**Finding the biaxial strain in the (100) plane that gives Ga2Ru (Fddd) a chosen density**

Our goal: tune the biaxial strain in the (100) plane until the density of Ga2Ru (Fddd) comes to 9.27 g/cm³, to within 0.03 g/cm³. Each run is an HSE06 calculation done in the unnamed plane-wave code. The list of possible settings is short: -2, -1, 0, +1 and +2 %. Nothing outside that list can be run.

A first run at 0 % gives 9.55 g/cm³. The result is too high. It helps to recall that stretching a crystal usually lowers its density. Following that, we try +1 %, which gives 9.42 g/cm³. From the last two runs, a linear estimate says about +2.2 %. We go to +2 %, as close as we can get, and the result is 9.29 g/cm³. Close enough, so no further runs are needed.